**Screening crystals that contain arsenic for a target shear modulus**

For 9 crystals that contain arsenic, the shear modulus is calculated with PET-OMat-S in UPET, candidate by candidate, until one reaches 40.17 GPa within 1.00 GPa.

Earlier calculations give the volume per atom of each candidate, listed below.

| candidate | structure | volume per atom (Å³) |
|---|---|---|
| Ga3As2P | P3m1 | 22.81 |
| Ga2AsP | R-3m | 18.37 |
| Ga4SbAs2P | Pc | 24.44 |
| CoNiAs2 | Pnnm | 14.05 |
| Ga2AsP | Pmn2_1 | 22.29 |
| GaIn2SbAsP | Pc | 28.75 |
| In4B4Sb5As3 | Pmm2 | 24.21 |
| CaMgAsI | Pmm2 | 37.37 |
| Ga4SbAs3 | Amm2 | 25.37 |

Among crystals that contain arsenic, a larger volume per atom mostly goes with a lower shear modulus, according to earlier results. This guides the choice of candidates.

1. Calculation of GaIn2SbAsP comes first and gives 22.45 GPa.
2. Since the value is below the target, a crystal with a smaller volume per atom is chosen next. This is Ga2AsP (Pmn2_1), at 22.29 Å³, and it gives 43.40 GPa.
3. Drawing a straight line through the last two results places the target near a volume per atom of 23.29 Å³. Next is Ga3As2P (22.81 Å³), which gives 40.75 GPa.

The result is close enough to the target, and the search stops at this crystal.